### A target formation energy among crystals of space group C2/m

Which of 10 crystals of space group C2/m has a formation energy of -2.678 eV/atom, within 0.040 eV/atom? We calculated the formation energy for one candidate at a time with RPA@r2SCAN in VASP. All structures were relaxed with HSE06 before these calculations.

The mean atomic mass is already known for each candidate:

| candidate | mean atomic mass (u) |
|---|---|
| Mg2GeSnO6 | 33.6 |
| LaAlCu2O4 | 44.6 |
| LaGaAu2O4 | 83.3 |
| Li2LaAlO4 | 30.5 |
| Mg2SiGeO6 | 24.5 |
| Al2GaInCu4O8 | 38.8 |
| Mg2TiGeO6 | 26.5 |
| Sr2AgAuO4 | 68.0 |
| SiO2 | 20.0 |
| LaAlAu2O4 | 78.0 |

Going by earlier results for crystals of space group C2/m, candidates with a higher mean atomic mass should mostly have a higher formation energy, so the choice is made on that basis. First up is LaAlCu2O4: its formation energy comes out at -2.209 eV/atom. Above the target, hence a lower mean atomic mass: SiO2, with 20.0 u, gives -2.893 eV/atom. From the last two runs, a linear estimate points to a mean atomic mass of about 27.7 u. Mg2TiGeO6, with 26.5 u, is closest among the rest and yields -2.675 eV/atom. So this is the one, and the search is complete after three runs.